**Which biaxial strain in the (100) plane gives In2O3 (C2/m) the wanted band gap**

The target is a band gap of 1.487 eV for In2O3 (C2/m), with a tolerance of 0.006 eV. The setting varied is biaxial strain in the (100) plane. Each run is an r2SCAN calculation in VASP 6.6.1. Runs are available only at -2, -1, 0, +1 and +2 %.

The search starts at 0 %. The result there is 1.514 eV. The result is too high. With only one point, the direction is unknown. A second run at +2 % gives 1.438 eV. A straight line through the last two runs reaches the target at about +0.7 %. The nearest available setting is +1 %. It gives 1.486 eV. This lies close enough to the target of 1.487 eV. The search stops after three runs.